We look for the biaxial strain in the (001) plane at which NiRu3 (Pmm2) has a mean nearest-neighbour distance of 2.570 Å, within 0.002 Å. The runs use r2SCAN in VASP. The search is limited to -1.5, -0.75, 0, +0.75 and +1.5 %. Runs at other settings are not possible.

First run: 0 %, giving 2.580 Å. The value so far is too high. Since stretching a crystal usually moves its atoms apart, the next setting is −1.5 %. It gives 2.556 Å. From the last two runs, a straight line hits the target at roughly −0.63 %. At −0.75 %, the closest setting, the result is 2.569 Å. This is within the tolerance, so the search ends.